The aim of this search is to find which of 8 crystals of space group Imm2 has a transverse speed of sound of 3.6 km/s, within 0.1 km/s. The transverse speed of sound is calculated with MACE-MPA-0 in MACE 0.3.16 for one candidate at a time.

Earlier calculations give the mean nearest-neighbour distance for each candidate, as shown in the following table.

```
candidate     mean nearest-neighbour distance (Å)
NbVN2                                      2.1410
Mg2Zn2SiSnO8                               1.8961
GaIn2As2P                                  2.5126
MgZnAl2Ga2O8                               1.9546
Ge9Sn                                      2.4947
V2SiSnO8                                   1.8648
In5As4P                                    2.6403
Zn6CuO7                                    1.9940
```

The choice was guided by a trend seen in earlier results for crystals of space group Imm2, namely that a larger mean nearest-neighbour distance mostly comes with a lower transverse speed of sound. The first candidate is In5As4P, and its transverse speed of sound comes out as 2.1 km/s. With the result too low, NbVN2 is chosen next for its smaller mean nearest-neighbour distance of 2.1410 Å. It gives 4.2 km/s. As this is above the target, the next candidate is Ge9Sn, whose mean nearest-neighbour distance of 2.4947 Å is larger. Its calculation yields 2.6 km/s. After three runs, the search stops here. The mean nearest-neighbour distance of the wanted crystal should lie between 2.1410 Å and 2.4947 Å, as follows from the results gathered so far and from the rule used to guide the search. No untried candidate has a mean nearest-neighbour distance in this range, and the nearest value found was 4.2 km/s for NbVN2.